### Matching a prescribed electron affinity within a set of films that contain lithium

Calculations with PBE+D3(BJ) in CP2K 2026.2 are used, one candidate at a time, to find which of 8 films that contain lithium has an electron affinity of 4.05 eV to within 0.07 eV. Prior to the calculations reported here, each structure was relaxed with PBE. For each candidate, the band gap is already known from earlier calculations and is given in the following table.

<table>
<tr><th>candidate</th><th>crystal structure</th><th>film</th><th>band gap (eV)</th></tr>
<tr><td>Li5Zn7In2P7(110)</td><td>–</td><td>14 Å, In at the surface</td><td>0.848</td></tr>
<tr><td>LiZnP(110)</td><td>–</td><td>14 Å, Li at the surface</td><td>1.187</td></tr>
<tr><td>Li5Zn7Ag2P7(110)</td><td>–</td><td>14 Å, Ag at the surface</td><td>0.585</td></tr>
<tr><td>LiAlO2(11-20)</td><td>R-3m</td><td>8.5 Å</td><td>3.534</td></tr>
<tr><td>CsLiTeO4(100)</td><td>I-4</td><td>6.0 Å</td><td>3.103</td></tr>
<tr><td>Li5Zn7Cu2P7(110)</td><td>–</td><td>14 Å, Cu at the surface</td><td>0.558</td></tr>
<tr><td>LiCl(10-10)</td><td>wurtzite</td><td>13.6 Å</td><td>5.675</td></tr>
<tr><td>LiAlS2(11-20)</td><td>R3m</td><td>5.7 Å</td><td>2.002</td></tr>
</table>

The choice of the next candidate draws on earlier results for films that contain lithium: there, a larger band gap mostly accompanies a smaller electron affinity.

With CsLiTeO4(100) as the first candidate, the result is 2.61 eV. Too low a result points to a smaller band gap, and Li5Zn7Cu2P7(110), at 0.558 eV, is calculated next, yielding 4.27 eV. The last two results, joined by a straight line, point to a band gap of about 0.895 eV. With 0.848 eV, Li5Zn7In2P7(110) comes closest of the remaining candidates. Its result is 3.04 eV. Since the value is too low, a crystal with a smaller band gap is chosen next. This is Li5Zn7Ag2P7(110), with 0.585 eV, and it gives 4.04 eV. At 4.04 eV, the result for Li5Zn7Ag2P7(110) meets the target. In all, four runs were needed.